The search concerned 9 crystals that contain strontium. A transverse speed of sound of 3.58 km/s, with a tolerance of 0.09 km/s, was to be found, and the candidates were calculated one at a time at the PBE level with CP2K.

The table below gives the volume per atom of each candidate, as obtained in earlier calculations.

```json
[
  {"candidate": "SrHfSe3", "structure": "cubic perovskite", "volume per atom (Å³)": 28.44},
  {"candidate": "Sr6BiPN2", "structure": "Fm-3m", "volume per atom (Å³)": 27.81},
  {"candidate": "SrSnO3", "structure": "cubic perovskite", "volume per atom (Å³)": 14.19},
  {"candidate": "SrTaO3", "structure": "cubic perovskite", "volume per atom (Å³)": 13.26},
  {"candidate": "SrLi2Si2", "structure": "I4/mmm", "volume per atom (Å³)": 21.22},
  {"candidate": "SrLi3GaTe4", "structure": "P-43m", "volume per atom (Å³)": 31.83},
  {"candidate": "SrHfO3", "structure": "cubic perovskite", "volume per atom (Å³)": 14.07},
  {"candidate": "Sr4TeSe3", "structure": "Pm-3m", "volume per atom (Å³)": 33.32},
  {"candidate": "SrLi3ScTe4", "structure": "P-43m", "volume per atom (Å³)": 34.02}
]
```

For crystals that contain strontium, it was found earlier that the transverse speed of sound is mostly lower where the volume per atom is larger. This trend is used in selecting candidates. For SrHfO3, calculated first, the result was 3.71 km/s. A result above the target was obtained, so SrSnO3 was selected, having a larger volume per atom of 14.19 Å³. The calculation gave 3.81 km/s. The result for SrSnO3 moved away from the target, contrary to the rule of thumb. The volume per atom is therefore not the only factor, and the search was continued. Since the last result was too high, a candidate with a larger volume per atom was taken. For SrLi2Si2 (21.22 Å³), 3.54 km/s was obtained. This crystal meets the tolerance and is recorded as the result of the search, which required three runs.